The task is to find the pressure that brings the maximum zone-centre phonon frequency without LO shift of GeSnO4 (Cmmm) to 922.4 cm⁻¹, within 3.0 cm⁻¹. Each run is a calculation with rigid-ion Morse in LAMMPS. The calculations are limited to the settings 0, 2.5, 5 and 7.5 GPa.

A first calculation at 0 GPa yields 917.3 cm⁻¹. A first result below the target at the outermost setting leaves only one direction open. The search therefore turns to 2.5 GPa and finds 931.0 cm⁻¹. No available setting meets the tolerance. The target 922.4 cm⁻¹ falls between the results for 0 GPa and 2.5 GPa, which are neighbours. We report 0 GPa as the closest, giving 917.3 cm⁻¹. Linear interpolation puts the target near 0.9 GPa.